## Which biaxial strain in the (100) plane gives GeSn (F222) the mean nearest-neighbour distance we want

What biaxial strain in the (100) plane puts the mean nearest-neighbour distance of GeSn (F222) at 2.7642 Å? Within 0.0040 Å is good enough. We try settings one by one with PET-MAD-S 1.6 in UPET. Runs are possible at -3.6, -2.4, -1.2 and 0 %. That's the full list.

Let's begin at 0 %. We get 2.7900 Å. The last value was too high. We know stretching a crystal usually moves its atoms apart. That tells us the side to search. -1.2 % is next, and it gives 2.7615 Å. That is within the tolerance. We stop here.